Among 14 crystals of space group P3m1 that contain tin, I look for one whose elastic constant C44 is 36.6 GPa within 1.0 GPa. Each candidate gets its own LDA calculation in CP2K 2026.2. For each candidate, the formation energy from earlier calculations is:

| candidate | formation energy (eV/atom) |
|---|---|
| Ge2SnTe2Se | -0.1515 |
| Sn4Se3S5 | -0.4188 |
| Ge2SnSe3 | -0.2691 |
| GeSnSeS | -0.2778 |
| Sn2Se3S | -0.3564 |
| Sn3SeS5 | -0.4627 |
| TiSnSe4 | -0.6979 |
| Si3Sn | 0.1341 |
| SnSeS | -0.3973 |
| Ge2SnTe3 | -0.1186 |
| Ge2Sn | 0.0570 |
| Si3Ge2Sn | 0.0868 |
| Sn2TeSeS2 | -0.3087 |
| GeSn2C | 0.7268 |

I choose the next candidate using a trend seen earlier for crystals of space group P3m1 that contain tin: where the formation energy is higher, the elastic constant C44 is mostly higher as well.

The first candidate is TiSnSe4, with an elastic constant C44 of 6.4 GPa. Since this falls short, the next candidate should have a higher formation energy. I choose Ge2Sn, at 0.0570 eV/atom, and get 36.7 GPa. This crystal meets the target, and I end the search.